# Which of the crystals that contain iron has the wanted maximum zone-centre phonon frequency without LO shift

Which crystal, of 9 crystals that contain iron, reaches a maximum zone-centre phonon frequency without LO shift of 265 cm⁻¹, within 20 cm⁻¹? Candidates are calculated singly with MACE-MPA-0 in MACE. Each candidate's mean atomic mass, known beforehand, is given below.

```
candidate	mean atomic mass (u)
ScAlFe4N2 (P-6m2)	40.4
FeMo3N4 (P2/m)	50.0
FeCoNi (P2/m)	57.8
Fe2CoNi3Pt2 (Pmmm)	92.1
FeAsO4 (Cmcm)	32.5
FeRuSb2O6 (C2/m)	49.6
Fe3Ni5 (Pm)	57.6
Fe2Ni5 (C2/m)	57.9
Mn3Fe3Sn2 (P-6m2)	71.2
```

Earlier results for crystals that contain iron show that those with a higher mean atomic mass mostly have a lower maximum zone-centre phonon frequency without LO shift. This guides the choice of candidate.

The first candidate is Fe2Ni5, with a maximum zone-centre phonon frequency without LO shift of 244 cm⁻¹. Too low. Next comes Fe3Ni5, with a lower mean atomic mass of 57.6 u. Result: 271 cm⁻¹. This crystal meets the target of 265 cm⁻¹, and the search ends after two runs.